### Crystals that contain iron: looking for a given density of states near the Fermi level

Our goal is a density of states near the Fermi level of 0.918 states/eV per atom, within 0.020 states/eV per atom, among 10 crystals that contain iron. We run PBEsol in GPAW on one candidate at a time.

Here are the mean nearest-neighbour distances of the candidates, all from earlier calculations.

<table>
<tr><th>candidate</th><th>mean nearest-neighbour distance (Å)</th></tr>
<tr><td>KFeF3 (cubic perovskite)</td><td>2.22</td></tr>
<tr><td>FeAu (R-3m)</td><td>2.73</td></tr>
<tr><td>GaFe2Ru (Heusler)</td><td>2.53</td></tr>
<tr><td>FeCoNiPd (P2/m)</td><td>2.53</td></tr>
<tr><td>Fe2Co3Ni3 (P-4m2)</td><td>2.46</td></tr>
<tr><td>MnIn2FeCu4 (R-3m)</td><td>2.61</td></tr>
<tr><td>FeF2 (P4_2/mnm)</td><td>2.02</td></tr>
<tr><td>Fe2BiSbO6 (R3)</td><td>1.98</td></tr>
<tr><td>FeCoSi4 (R-3m)</td><td>2.31</td></tr>
<tr><td>FeRu7 (Fm-3m)</td><td>2.64</td></tr>
</table>

We can use a trend from earlier results here. For crystals that contain iron, those with a larger mean nearest-neighbour distance mostly also have a higher density of states near the Fermi level. First we calculate FeCoSi4 and get 0.587 states/eV per atom. The value is below the target, so we go to a larger mean nearest-neighbour distance. FeAu, with 2.73 Å, gives 0.901 states/eV per atom. FeAu meets the target with 0.901 states/eV per atom, after two runs.